Among 10 crystals that contain indium, one with a maximum zone-centre phonon frequency without LO shift of 319.6 cm⁻¹, within 20.0 cm⁻¹, is sought. Calculations use r2SCAN+rVV10 in the unnamed plane-wave code, one candidate per run.

For each candidate, mean nearest-neighbour distance is already available from earlier calculations:

```
candidate    structure  mean nearest-neighbour distance (Å)
GaInSeS          P-6m2                                2.494
GaIn3Te2Se2       P3m1                                2.683
TaInPb2O6       P4/mmm                                2.149
InS              P-6m2                                2.521
InSe             P-6m2                                2.644
TaInSn2O6       P4/mmm                                2.141
In2ICl            Amm2                                2.962
ScZnInO4           R3m                                2.024
InTe             P-6m2                                2.812
InS               C2/m                                2.547
```

Guide for crystals that contain indium: a larger mean nearest-neighbour distance mostly means a lower maximum zone-centre phonon frequency without LO shift, according to earlier results. The search starts with InSe, which gives 228.5 cm⁻¹. To raise the value, a crystal with a smaller mean nearest-neighbour distance is taken: InS (C2/m), at 2.547 Å. Its result is 302.3 cm⁻¹. This crystal satisfies the requirement, so no further candidates are checked. Total: two runs.